**Required biaxial strain in the (001) plane for a given density of AlNiCuMo (Pmmm)**

I need the biaxial strain in the (001) plane at which AlNiCuMo (Pmmm) has a density of 7.96 g/cm³, with a tolerance of 0.01 g/cm³. To find it I ran PBEsol calculations in VASP at several settings. My runs are limited to -1, -0.5, 0, +0.5 and +1 %.

At 0 % the result is 7.93 g/cm³. Status: the value is too low. From physics, stretching a crystal usually lowers its density. I therefore ran -1 % next, which returned 7.99 g/cm³.

A linear estimate from the last two points puts the target near -0.50 %. I ran the closest setting, -0.5 %, and got 7.96 g/cm³. This value is acceptable, and I stopped the search.